This section looks among 14 crystals of space group R3m for one whose mean nearest-neighbour distance lies within 0.03 Å of 2.16 Å. Each candidate was calculated in turn with PBEsol in VASP. For all candidates the mean atomic mass is known beforehand, as shown here.

| candidate | mean atomic mass (u) |
|---|---|
| GeSn5C4 | 71.4 |
| TiTaNb2Ir8 | 162.7 |
| Hg5Te2Se2S | 144.8 |
| AlCoAg | 64.6 |
| HfCrNO | 65.1 |
| BaGeCO | 59.5 |
| YAgSO | 61.2 |
| CsS3Cl | 52.9 |
| B3Sb2N5 | 34.6 |
| Li3NbTe3Se | 71.9 |
| Y2Al2Ga3N7 | 38.5 |
| Al2In3AsN4 | 52.9 |
| Si3C | 24.1 |
| GeSe | 75.8 |

The choice was guided by earlier results for crystals of space group R3m, in which a higher mean atomic mass mostly came with a larger mean nearest-neighbour distance.

1. A first calculation for TiTaNb2Ir8 gave 2.64 Å.
2. The value was too high. GeSe has a lower mean atomic mass (75.8 u) and gave 2.67 Å.
3. Contrary to the rule, GeSe took the value further from the target, which shows that the mean atomic mass alone does not decide. To bring the value down, I chose Si3C, whose mean atomic mass is lower at 24.1 u. Its result was 2.01 Å.
4. From the last two results, a linear estimate pointed to a mean atomic mass of about 35.9 u. Among the remaining candidates, B3Sb2N5 was closest, with 34.6 u, and its result was 1.72 Å.
5. With B3Sb2N5, the value moved away from the target instead of toward it, so the mean atomic mass cannot be the only factor. To bring the value up, I chose Li3NbTe3Se, whose mean atomic mass is higher at 71.9 u. Its result was 2.54 Å.
6. As the result was above the target, the next candidate needed a lower mean atomic mass. Y2Al2Ga3N7, with 38.5 u, gave 2.16 Å.

That places the crystal within the tolerance, and the search among the candidates ended there.